Problem: at which strain along [001] under uniaxial stress does the density of K2TaNbO6 (P4/mmm) reach 5.681 g/cm³, to within 0.009 g/cm³? This is answered by calculations with PET-OMat-S in UPET. The available settings are -2.4, -1.2, 0, +1.2 and +2.4 %. Runs cannot be performed anywhere else.

A first calculation at 0 % yields 5.638 g/cm³. The current result is too low. Given that stretching a crystal usually lowers its density, -2.4 % is the sensible next choice, and it yields 5.731 g/cm³.

A straight line through the two latest results meets the target near -1.1 %, so the next run is at -1.2 %: 5.684 g/cm³. The result agrees with the target of 5.681 g/cm³ within the tolerance, so no further runs are needed.

The runs described above are collected in the following table, in the order they were performed.

```
strain (%)  density (g/cm³)
0                     5.638
-2.4                  5.731
-1.2                  5.684
```